## Screening elemental crystals for a given band gap

The aim is to find, among 9 elemental crystals, one with a band gap of 9.646 eV, within 0.200 eV. Candidates are calculated one after the other with HSE06+D3 in VASP.

From earlier calculations, the mean nearest-neighbour distance is known for each candidate. The values are:

| candidate | structure | mean nearest-neighbour distance (Å) |
|---|---|---|
| N | R-3c | 1.10 |
| Kr | fcc | 4.30 |
| Se | R-3 | 2.34 |
| S | R-3 | 2.04 |
| N | P-1 | 1.10 |
| N | Immm | 1.10 |
| Kr | hcp | 4.28 |
| S | P3_221 | 2.04 |
| N | P4_2/mnm | 1.10 |

Among elemental crystals, a larger mean nearest-neighbour distance has mostly gone with a smaller band gap in earlier results. The search uses this as a guide.

The first candidate is S (R-3). Its band gap comes out as 3.432 eV.

This is too low, so the next candidate has a smaller mean nearest-neighbour distance: N (R-3c), with 1.10 Å. It gives 9.532 eV.

The crystal meets the criterion, so no further candidate is needed. Total: two runs.